The question is which of 10 crystals of two elements reaches a c-axis phonon-limited resistivity at 300 K of 4.87 μΩ cm, within 1.00 μΩ cm. Each candidate is calculated in turn, with PBEsol in the unnamed code. Known values of Drude plasma energy from earlier calculations are given in the table for each candidate.

| candidate | structure | Drude plasma energy (eV) |
|---|---|---|
| RuO2 | rutile | 3.7 |
| GaAg3 | P-3m1 | 8.2 |
| In3Ir2 | P-3m1 | 5.3 |
| MgZr3 | I4/mmm | 2.5 |
| NbB2 | I4_1/amd | 8.2 |
| Pt3Re | I4/mmm | 5.9 |
| Hf2C | CdI2 type | 3.8 |
| Ta2Ni | I4/mcm | 3.9 |
| RuB2 | P6_3/mmc | 3.6 |
| TaMo2 | P4/mmm | 7.4 |

Among crystals of two elements, a higher Drude plasma energy mostly goes with a lower c-axis phonon-limited resistivity at 300 K, according to earlier results. We use this to choose the next candidate.

Run 1 is for Pt3Re. It gives 19.05 μΩ cm. Above the target. Next candidate: TaMo2, with a higher Drude plasma energy of 7.4 eV. Result: 5.08 μΩ cm. This crystal meets the target. The search is complete.